### Tuning the in-plane stress of Si2GeSn (P-4m2) by biaxial strain in the (110) plane

For Si2GeSn (P-4m2), the biaxial strain in the (110) plane is sought that gives an in-plane stress of 1.0 GPa, with a tolerance of 0.1 GPa. All runs use PET-MAD-S 1.6 in UPET. Calculations can be carried out at the following settings only: -1, -0.5, +0.5 and +1 %.

First setting: -0.5 %. Result: -0.5 GPa.

At this stage the result is too low, and more stretching needs more tensile stress. Setting +1 % is therefore run next. It gives 1.0 GPa. This meets the target of 1.0 GPa: at +1 % the result is 1.0 GPa, after two runs in all.